The task is to find which of 12 crystals that contain zinc has a minimum direct gap of 3.6 eV, within 0.1 eV. The minimum direct gap is calculated for one candidate at a time with WC in GPAW. All calculations start from geometries relaxed with PBEsol.

The mean atomic mass is already known for every candidate and is listed below.

| candidate | structure | mean atomic mass (u) |
|---|---|---|
| ZnO | rock salt | 40.7 |
| Mg2ZnCdTe4 | P-42m | 92.1 |
| Zn4Te2SeS | Cm | 78.5 |
| ZnPb2Se3 | P3m1 | 119.4 |
| Zn2HgS3 | P3m1 | 71.3 |
| Zn6SeS5 | P3m1 | 52.6 |
| MgZnO2 | P3m1 | 30.4 |
| ZnCd2Te2Se | I-4m2 | 104.1 |
| ZnBe2N2 | P-3m1 | 22.3 |
| Na2Zn2SeC | P4mm | 44.6 |
| NaZnHBr2 | Pmmm | 49.8 |
| ZnGa4CdO8 | F-43m | 41.8 |

For crystals that contain zinc, previous results indicate that the minimum direct gap is mostly smaller when the mean atomic mass is higher. This is used to order the candidates. The search began with ZnCd2Te2Se. Its minimum direct gap came out as 0.6 eV. As the value is too low, the search moved to a lower mean atomic mass, choosing MgZnO2 (30.4 u). The calculation gave 1.7 eV. Too low. Following the rule of thumb, ZnBe2N2 was chosen next for its lower mean atomic mass of 22.3 u, and it gave 3.6 eV. The result matches the target of 3.6 eV, so this is the crystal that was looked for. The search took three runs.